Setting the band gap of SnSeS (P3m1) by way of the pressure

The question is at what pressure the band gap of SnSeS (P3m1) equals 0.415 eV, give or take 0.009 eV. Each run is an LDA calculation in CP2K. The choice is limited to 0, 0.5, 1 and 1.5 GPa. Settings in between can't be run.

At 0 GPa, the result is 0.494 eV. We started at the end of the range, and the result came out too high. That leaves settings on one side only. Next is 0.5 GPa, which gives 0.421 eV. Close enough to the target of 0.415 eV. The search ends after two runs.